At which share of Mo replaced by W does MoSe2 (single layer) reach a mean nearest-neighbour distance of 2.5189 Å, within 0.0005 Å? This is answered with PBEsol calculations in Quantum ESPRESSO 7.5. Only the settings 0, 25, 50, 75 and 100 % are available for calculation.

Run 1 is at 50 % and gives 2.5173 Å. This value is too low. One run does not show which way to move, so a second run is made at 100 %. It gives 2.5232 Å. A linear estimate from the last two runs places the target near 64 %. The run at 75 %, the nearest available setting, gives 2.5200 Å. The results for 50 % and 75 % lie on either side of the target of 2.5189 Å. These two settings are neighbours in the available set. Both results miss the tolerance. The nearer one belongs to 75 % and equals 2.5200 Å. The target would be reached at about 65 % on a straight line between them.

All runs described above are collected in the following table in chronological order.

```
share replaced (%),mean nearest-neighbour distance (Å)
50,2.5173
100,2.5232
75,2.5200
```